The target is a volume per atom of 20.79 Å³ for MgSe (rock salt), with an accepted deviation of 0.05 Å³. The required pressure is found from a series of PBE calculations in the unnamed code. Runs are restricted to the settings 0, 0.7, 1.5, 3 and 7.5 GPa.

Starting at 0 GPa, the first result is 20.89 Å³. The next setting is 1.5 GPa, since the value so far is too high and pressure lowers the volume per atom. The run with 1.5 GPa returns 20.40 Å³. The runs at 0 GPa and 1.5 GPa lie on either side of the target, so an intermediate setting of 0.7 GPa is used. This gives 20.66 Å³. The search ends without a match. Between 0 GPa and 0.7 GPa, which are neighbours among the available settings, the target of 20.79 Å³ is crossed, yet both results fall outside the tolerance. 0 GPa comes closest, giving 20.89 Å³. Linear interpolation places the target at about 0.30 GPa.